Among 9 crystals of space group P4/mmm, one is sought whose longitudinal speed of sound is 4.805 km/s within 0.100 km/s. Calculations with PBEsol in CP2K 2026.2 are run on one candidate after another. The mean atomic mass of each candidate is known in advance and listed here.

```
candidate  mean atomic mass (u)
Pb2SeS                      131
ScAlAs2                      55
TaCo2Ir                     123
ScAlN2                       25
HfZn2Ga                      95
TaNbRu2                     119
ScAlP2                       33
Al3Cu                        36
ScAlSb2                      79
```

We can use a trend seen before in crystals of space group P4/mmm: a higher mean atomic mass mostly comes with a lower longitudinal speed of sound. It points to the next candidate.

The first candidate is ScAlP2. Its longitudinal speed of sound comes out at 7.463 km/s. That is too high, so next is a crystal with a higher mean atomic mass. This is ScAlSb2, at 79 u, and it gives 4.295 km/s. That is below the target. A crystal with a lower mean atomic mass should help, so ScAlAs2 (55 u) is next, giving 5.528 km/s. The search stops here without a match. Going by the results so far and the rule behind the search, the crystal we want should have a mean atomic mass between 55 u and 79 u, but none of the untried candidates falls in that range. The closest result was for ScAlSb2, at 4.295 km/s.